## Selection of a candidate from crystals of space group R-3m on the basis of longitudinal speed of sound

The aim of this search is to identify, among 14 crystals of space group R-3m, one whose longitudinal speed of sound equals 9.196 km/s to within 0.200 km/s. Each candidate was calculated individually with VASP at the PBEsol level. The following table gives the known mean atomic mass for every candidate.

| candidate | mean atomic mass (u) |
|---|---|
| Sn2SeO3 | 60.7 |
| AgHF2 | 36.7 |
| Sn2TeS | 99.3 |
| ZrNiSi4 | 43.7 |
| AlGaAu2O4 | 69.3 |
| Cs2Cd2I3Br3 | 111.1 |
| LiAgH2 | 29.2 |
| CsYTe2 | 119.3 |
| Bi4Te3 | 174.1 |
| Ta2VB6 | 53.1 |
| NaInTe2 | 98.3 |
| Ni3Pb2S2 | 93.5 |
| Cs2Sn2O3 | 78.7 |
| LiAlO2 | 16.5 |

Previous results for crystals of space group R-3m show a general tendency for the longitudinal speed of sound to be lower when the mean atomic mass is higher, and candidates were chosen with this in mind. Starting with Sn2TeS, the calculated longitudinal speed of sound is 3.943 km/s. As the result falls short of the target, we turned to LiAlO2, whose mean atomic mass is lower (16.5 u). The calculated value is 9.316 km/s. This crystal is therefore the one sought, and the search ends here.